Finding the biaxial strain in the (0001) plane that gives HfSnO3 (R-3) a target minimum direct gap

The question addressed here is what biaxial strain in the (0001) plane gives HfSnO3 (R-3) a minimum direct gap of 3.550 eV, to within 0.010 eV. Each step is a calculation with r2SCAN+rVV10, carried out in VASP. The available settings are limited to -3, -1.5, 0, +1.5 and +3 %.

At 0 %, the starting point, the result is 3.498 eV. The value is below the target. With only one point the direction is unclear, so −3 % is tried next, giving 3.360 eV.

A straight line through the last two runs reaches the target at about +1.1 %. The nearest available setting is +1.5 %, which gives 3.552 eV. This meets the target within the tolerance, and the search finished after three runs.

Below is a complete list of the runs described in this section, in chronological order.

| strain (%) | minimum direct gap (eV) |
|---|---|
| 0 | 3.498 |
| −3 | 3.360 |
| 1.5 | 3.552 |